The target for GaCuO2 (R-3m) is a volume per atom of 11.08 Å³, within 0.01 Å³. The setting to find is the strain along [11-20] under uniaxial stress, and HSE06 calculations in VASP are used for it. Only a fixed set of settings can be run here: -0.75, 0, +0.75 and +1.5 %.

A first run at 0 % comes out at 11.04 Å³.

The value so far is too low. Since stretching a crystal usually gives it more volume, the next setting to try is +0.75 %. It gives 11.08 Å³. Close enough to the target of 11.08 Å³. The search ends after two runs.